Which of 13 crystals that contain titanium has an elastic constant C33 of 327.89 GPa, within 10.00 GPa? Candidates are calculated one by one, using MACE-MPA-0+D3(BJ) in MACE 0.3.16.

Values of volume per atom from earlier calculations are available for all candidates and are given here.

```json
[
  {"candidate": "TiSiC2", "structure": "P6_3mc", "volume per atom (Å³)": 11.54},
  {"candidate": "Sr2HfTiO6", "structure": "P4/mmm", "volume per atom (Å³)": 13.04},
  {"candidate": "KTiCuN2", "structure": "P-4m2", "volume per atom (Å³)": 15.64},
  {"candidate": "TiSnPb2O6", "structure": "P4/mmm", "volume per atom (Å³)": 13.00},
  {"candidate": "ZrTiSe2S2", "structure": "P3m1", "volume per atom (Å³)": 21.58},
  {"candidate": "BaTiO3", "structure": "R3m", "volume per atom (Å³)": 13.11},
  {"candidate": "ZrHfTiSiSe8", "structure": "I-4", "volume per atom (Å³)": 21.95},
  {"candidate": "BaSr2Ti3O9", "structure": "P-3m1", "volume per atom (Å³)": 12.31},
  {"candidate": "BaTiAl2O6", "structure": "P4/mmm", "volume per atom (Å³)": 10.42},
  {"candidate": "Ce2TiO6", "structure": "P-3m1", "volume per atom (Å³)": 11.99},
  {"candidate": "Hf2TiNbO8", "structure": "I-42m", "volume per atom (Å³)": 10.68},
  {"candidate": "TiSnSe2S2", "structure": "P3m1", "volume per atom (Å³)": 22.27},
  {"candidate": "La2TiPbO6", "structure": "R-3", "volume per atom (Å³)": 14.91}
]
```

For crystals that contain titanium, previous results indicate that the elastic constant C33 is mostly lower where the volume per atom is larger. The choice of the next candidate follows this trend. Starting with BaTiO3, the elastic constant C33 comes out at 247.66 GPa. The value falls short of the target. We therefore moved to BaTiAl2O6, whose volume per atom is smaller at 10.42 Å³, and obtained 324.19 GPa. That is within tolerance. BaTiAl2O6 gives 324.19 GPa against a target of 327.89 GPa, found in two runs.